Screening crystals of space group Pa-3 by longitudinal speed of sound

Our goal is a longitudinal speed of sound of 5.1 km/s, within 0.2 km/s, among 11 crystals of space group Pa-3. We run PBEsol in Quantum ESPRESSO on one candidate at a time.

Here are the mean nearest-neighbour distances of the candidates, all from earlier calculations.

| candidate | mean nearest-neighbour distance (Å) |
|---|---|
| SiO2 | 1.8203 |
| SnO2 | 2.0882 |
| PtSb2 | 2.6760 |
| RuTe2 | 2.6472 |
| GeO2 | 1.9262 |
| CuS2 | 2.1569 |
| OsSe2 | 2.4647 |
| AuSb2 | 2.7675 |
| RuSe2 | 2.4586 |
| FeS2 | 2.1938 |
| RuS2 | 2.2430 |

Earlier results for crystals of space group Pa-3 show that those with a larger mean nearest-neighbour distance mostly have a lower longitudinal speed of sound. We use this to guide the choice. Our first candidate, CuS2, gives a longitudinal speed of sound of 5.7 km/s. Since the result is too high, the next candidate should have a larger mean nearest-neighbour distance. We take RuS2 (2.2430 Å) and get 7.7 km/s. The result for RuS2 breaks the rule of thumb, a reminder that the mean nearest-neighbour distance is not the only factor. The search continues. Since the result is too high, the next candidate should have a larger mean nearest-neighbour distance. We take RuTe2 (2.6472 Å) and get 5.2 km/s. With this result, the crystal we were after has been found.